For SiGeSn2O8 (Cmmm), which strain along [010] under uniaxial stress gives a density of 6.341 g/cm³ within 0.009 g/cm³? Calculations with rigid-ion Morse in LAMMPS decide. Given: calculations can be carried out at -3, -2, -1 and 0 % and at no intermediate or further setting.

Run 1 (0 %): 6.229 g/cm³.

Result so far: too low. Known relation: stretching a crystal usually lowers its density. Next setting accordingly: −1 %. Value: 6.274 g/cm³.

Continuing in the same direction, to −2 %: 6.320 g/cm³.

The step helped but fell short. Going further, to −3 %, gives 6.367 g/cm³.

Search ended without a match. Adjacent settings −3 % and −2 % bracket 6.341 g/cm³, yet neither is within the tolerance. The nearer result is that of −2 %, 6.320 g/cm³. By linear interpolation, the target would be reached at about −2.4 %.